**Band gap of Mg2TiGeO6 (R3) as a function of biaxial strain in the (0001) plane**

PBEsol calculations in GPAW locate the biaxial strain in the (0001) plane that gives Mg2TiGeO6 (R3) a band gap of 3.17 eV, within 0.02 eV. The available runs cover 0, +0.5, +1 and +1.5 % and no settings in between.

Starting at 0 %, the result is 3.28 eV. The search opens at the extreme end of the range, and the result there is too high. That leaves settings on one side only. We run +1 % next and obtain 3.22 eV. A linear estimate from the last two results points to roughly +1.83 %, so the next run goes to +1.5 %, the closest available setting, and returns 3.14 eV. The search ends without a match. Settings +1 % and +1.5 % are neighbours and bracket the target of 3.17 eV, yet both results fall outside the tolerance. Setting +1.5 % comes closest with 3.14 eV. Linear interpolation between the two places the target at about +1.31 %.